### Finding the biaxial strain in the (110) plane at which Sr2TiNbO6 (P4/mmm) reaches a target mean nearest-neighbour distance

We sought the biaxial strain in the (110) plane at which the mean nearest-neighbour distance of Sr2TiNbO6 (P4/mmm) reaches 2.1370 Å, within 0.0030 Å, using PET-OMAD-S calculations in UPET. Runs can be carried out only at -3, -1.5, 0, +1.5 and +3 %, with no intermediate settings.

A first calculation at 0 % gives a value of 2.1207 Å. So far the value is too low. It is known that stretching a crystal usually moves its atoms apart, and the search therefore continues with +3 %, for which we obtain 2.1486 Å. According to a linear estimate from the last two runs, the target is reached at about +1.8 %. At +1.5 %, the closest available setting, we find 2.1359 Å. The value is within the tolerance, which ends the search.